This section determines the biaxial strain in the (001) plane at which the minimum direct gap of BeO (P4_2/mnm) reaches 8.053 eV, within 0.030 eV, using r2SCAN calculations in the unnamed code. Runs can be carried out at -2, -1, 0, +1 and +2 %, and at no other setting.

A first calculation at 0 % yields 8.117 eV. This value is too high, and a single run does not show which direction to take, so a second run is made at -1 %. It gives 8.259 eV. The direction was wrong. A run on the other side, at +1 %, yields 7.975 eV. The search ends without a setting that satisfies the tolerance. The results for 0 % and +1 %, adjacent among the available settings, bracket the target of 8.053 eV without falling within the tolerance of it. The closest result is 8.117 eV, obtained with 0 %. A straight line between the two results meets the target near +0.5 %.

The table below collects the runs described above in chronological order.

| strain (%) | minimum direct gap (eV) |
|---|---|
| 0 | 8.117 |
| -1 | 8.259 |
| 1 | 7.975 |